**Screening of elemental crystals for transverse speed of sound**

Calculations with optB88-vdW in CP2K 2026.2 are used to search 11 elemental crystals for a transverse speed of sound of 1.021 km/s, within 0.100 km/s. One candidate is calculated at a time. The table below lists the mean nearest-neighbour distance of each candidate, as known from earlier calculations.

\begin{tabular}{lrr}
\hline
candidate & structure & mean nearest-neighbour distance (Å) \\
\hline
Ta & bcc & 2.869 \\
Te & P3\_121 & 2.924 \\
Ir & fcc & 2.740 \\
Si & P6\_3/mmc & 2.361 \\
Mo & bcc & 2.739 \\
Au & fcc & 2.939 \\
Nb & bcc & 2.874 \\
Ge & P6\_3/mmc & 2.501 \\
Ru & fcc & 2.699 \\
Re & fcc & 2.767 \\
Sn & P6\_3/mmc & 2.894 \\
\hline
\end{tabular}

Earlier results for elemental crystals show that those with a larger mean nearest-neighbour distance mostly have a lower transverse speed of sound. This guides the choice of the next candidate.

For Mo, the first candidate, the calculated transverse speed of sound is 3.379 km/s. Since the result exceeds the target, the next candidate should have a larger mean nearest-neighbour distance. This is Au (2.939 Å), which gives 1.008 km/s. This is the crystal in question, and no further candidates are examined.